# The pressure required for a target band gap in Ge2Sn2Se3S (Pm)

At which pressure does Ge2Sn2Se3S (Pm) attain a band gap of 0.16 eV, to within 0.02 eV? This was determined from rev-vdW-DF2 calculations performed with VASP 6.6.1. Calculations are available only at the following settings: 0, 1.5, 3 and 4.5 GPa.

At 3 GPa, the calculation gives 0.30 eV.

As the result lies above the target and a single run does not indicate which way to proceed, we tried 4.5 GPa, which gives 0.16 eV. The result is within the tolerance, so no further runs were required.